The goal is a density of 10.34 g/cm³ for Mo (bcc), with a tolerance of 0.02 g/cm³, and the setting we vary is the pressure. Each run is a vdW-DF-C09 calculation in SIESTA 5.4.2. The set of possible runs is limited to 0, 2.5, 5, 7.5 and 10 GPa.

The first run, at 0 GPa, gives 10.31 g/cm³. The current value is too low. It is known that pressure raises the density. Following that, the next setting is 2.5 GPa, with a result of 10.40 g/cm³. Here we run out of settings. The target, 10.34 g/cm³, falls between the results for 0 GPa and 2.5 GPa, which sit next to each other in the list, yet both miss the tolerance. The nearest is 0 GPa with 10.31 g/cm³, and a linear estimate between them puts the target at roughly 0.8 GPa.